## Search of films that contain oxygen for a crystal of given net spin moment per atom

The aim is to find, among 11 films that contain oxygen, a crystal with a net spin moment per atom of 0.762 μB, to within 0.030 μB. Each candidate is calculated in turn with LDA in SIESTA. The crystal structures were relaxed beforehand with PBEsol.

Earlier calculations give the density of states near the Fermi level of each candidate:

```
candidate           crystal structure                     film  DOS within 0.2 eV of the Fermi level (states/eV per atom)
MnCo2O3(001)                        –  12 Å, Mn at the surface                                                      1.382
Li4VNiO4F2(100)                     –   9 Å, Ni at the surface                                                      0.369
Ba2CoAg2Se2O2(100)             I4/mmm                    6.0 Å                                                      0.439
ZnCoSO(11-20)                    P3m1                    5.2 Å                                                      0.621
Fe2O3(0001)                      R-3c                    6.6 Å                                                      0.845
BaSrVO4(001)                        –  13 Å, Ba at the surface                                                      0.324
LiNiO2(100)                      C2/m                    7.1 Å                                                      0.575
SrCaVO4(001)                        –  13 Å, Ca at the surface                                                      0.402
MgCo2O3(001)                        –  12 Å, Mg at the surface                                                      1.224
VMnO4(100)                       Cmmm                    9.4 Å                                                      0.486
Co3PdPt2O6(010)                  C2/m                   12.7 Å                                                      0.465
```

Within films that contain oxygen, earlier results link a higher density of states near the Fermi level to a larger net spin moment per atom in most cases. I let this steer the search.

I start with LiNiO2(100), which gives 0.213 μB. Too low. I pick MgCo2O3(001), with a higher density of states near the Fermi level of 1.224 states/eV per atom, and get 0.964 μB. That is too high, so I turn to a crystal with a lower density of states near the Fermi level: Fe2O3(0001), at 0.845 states/eV per atom. It gives 0.928 μB. Too high. I pick ZnCoSO(11-20), with a lower density of states near the Fermi level of 0.621 states/eV per atom, and get 0.747 μB. It matches the target of 0.762 μB, and I stop after four runs.